Finding the biaxial strain in the (10-10) plane that gives ZnO (wurtzite) a chosen density

The aim was to find the biaxial strain in the (10-10) plane that brings the density of ZnO (wurtzite) to 5.981 g/cm³, within 0.006 g/cm³. I calculated it with LDA in GPAW. I can only run the calculation at the following settings: -0.8, 0, +0.8 and +1.6 %.

I started at 0 %, which gives 6.020 g/cm³.

So far the value is too high. Since stretching a crystal usually lowers its density, I moved to +0.8 %, which gives 5.981 g/cm³.

That result lies close enough to the target of 5.981 g/cm³, and the search stops after two runs.